The goal is a mean nearest-neighbour distance of 1.801 Å for MgSiN2 (Pna2_1), within 0.001 Å, by adjusting the thickness of a film with (010) faces. The runs below were done with PET-OMat-S+D3(BJ) in UPET. Of all the settings one might want, only 6.5, 9.7, 13 and 16.2 Å can actually be computed.

At 16.2 Å the result is 1.805 Å. The first run used a setting at one end of the range, and its value came out too high. That leaves only the settings on one side, so the next run uses 13 Å. It gives 1.800 Å. That falls within the tolerance around the target, which ends the search.